Sought: the biaxial strain in the (0001) plane that brings the volume per atom of V3Mn3Sn2 (P-6m2) to 14.122 Å³, within 0.020 Å³. Each run uses PBEsol in VASP. The choice is limited to -0.8, 0, +0.8 and +1.6 %, since calculations are possible at these settings and at no others.

A first run at 0 % yields 14.081 Å³.

It is known that stretching a crystal usually gives it more volume. Because the current value is too low, the next run used +0.8 % and obtained 14.168 Å³. No setting reaches the target. The neighbouring settings 0 % and +0.8 % bracket 14.122 Å³, but neither result is within the tolerance. The closer one is 0 %, at 14.081 Å³, and a straight line between the two results would reach the target at about +0.38 %.